## Al6CuIr (P-6m2): pressure needed for a given volume per atom

Target: volume per atom of 15.3 Å³ for Al6CuIr (P-6m2), within 0.1 Å³. Setting to vary: pressure. Calculations with PBE in GPAW 26.7.0. We can compute at 0, 2.5, 5 and 10 GPa and at no other settings.

First calculation at 0 GPa gives 15.7 Å³. 2.5 GPa is next, because pressure lowers the volume per atom and the value so far is too high. It gives 15.3 Å³. Target met. 2.5 GPa gives 15.3 Å³. Total: two runs.